Exercise: at which biaxial strain in the (100) plane does the density of FeNiB (Fmmm) reach 8.187 g/cm³, within 0.008 g/cm³? Calculations with PBEsol in Quantum ESPRESSO answer this. The available settings are limited to -1.5, -1, -0.5 and 0 %.

Run 1, at -1 %, gives 8.170 g/cm³. The value is too low. We know that stretching a crystal usually lowers its density, so -1.5 % is the setting to try, and it yields 8.211 g/cm³. The target 8.187 g/cm³ falls between the results for the adjacent settings -1.5 % and -1 %, and neither lies within the tolerance. The closest result is 8.170 g/cm³, for -1 %. A linear estimate gives about -1.21 %.